You wanted to know at which thickness of a film with (001) faces LaC2 (I4/mmm) has a mean nearest-neighbour distance of 1.6971 Å, to within 0.0005 Å. I ran LDA in CP2K at several settings to find out. The setup allows runs at 9.8, 13.1, 16.3 and 19.6 Å, but not at any other setting.

The first run, at 16.3 Å, gave 1.7051 Å. Since the value was too high and a single run gives no direction, I tried 9.8 Å next and got 1.6957 Å. The results at 9.8 Å and 16.3 Å bracket the target, so 13.1 Å came next. That gave 1.6974 Å. That was close enough, so the search ended after three runs.

For reference, here are all of these runs in a table, in the order they were done.

| thickness (Å) | mean nearest-neighbour distance (Å) |
|---|---|
| 16.3 | 1.7051 |
| 9.8 | 1.6957 |
| 13.1 | 1.6974 |